**Finding the share of Sn replaced by Mg that gives SnSe (rock salt) the maximum zone-centre vibration frequency we want**

I searched for the share of Sn replaced by Mg at which the maximum zone-centre vibration frequency of SnSe (rock salt) is 114.3 cm⁻¹, give or take 7.0 cm⁻¹, using PBE in VASP 6.6.1. Runs are possible at 0, 25, 50, 75 and 100 % and at no setting in between.

The run at 25 % came first, with 92.2 cm⁻¹. It came out too low. To find out which way to go, I ran 50 % as well and got 114.3 cm⁻¹. Since that falls inside the tolerance, no further runs were needed. In total it took two runs.